Determination of the uniaxial strain along x at which ZrS2 (CdI2 type) attains a prescribed band gap

The following question is considered: at which uniaxial strain along x is a band gap of 0.62 eV obtained for ZrS2 (CdI2 type), within 0.01 eV? It is answered by calculations with PBE+D3(BJ) in the unnamed plane-wave code. The settings open to calculation are restricted to -3, -2.5, -1.5, -1, -0.5, 0, +0.5, +1, +1.5, +2, +2.5 and +3 %.

The search is begun at -1 %, where 0.59 eV is obtained. The result lies below the target, and one run does not indicate the direction of change. A second run is therefore made at +2 %, giving 0.72 eV.

A straight line through the last two runs reaches the target at about -0.31 %. The nearest available setting is -0.5 %, which gives 0.63 eV. The deviation from the target of 0.62 eV is within the tolerance, so the search stops here, after three runs in all.